Take In2SbI (P6_3mc). We change its biaxial strain in the (0001) plane until the band gap is 0.97 eV, within 0.01 eV. The calculations are HSE06, done in PySCF 2.15.1. All structures had already been relaxed with PBE+D3(BJ). The values here were calculated on those structures. The catch is that runs exist for -1, 0, +1 and +2 % and for nothing in between.

The first run is at 0 %. It gives 0.80 eV.

Too low. With only one point, the direction is unclear. A second run at +2 % gives 0.97 eV. That is close enough to the target. The search took two runs.